Question: at which pressure does the density of CF4 (C2/c) reach 2.18 g/cm³, within 0.02 g/cm³? Calculations with HSE06+D3 in VASP 6.6.1 are used to find out. Calculations are limited to 0, 0.5, 1 and 1.5 GPa.

At 1.5 GPa the result is 2.50 g/cm³. Pressure raises the density. With the value too high, that points to 0.5 GPa as the next setting. Result: 2.32 g/cm³. A straight line through the last two runs reaches the target at about -0.28 GPa. The nearest available setting is 0 GPa, which gives 2.18 g/cm³. Target reached, and the search ends after three runs.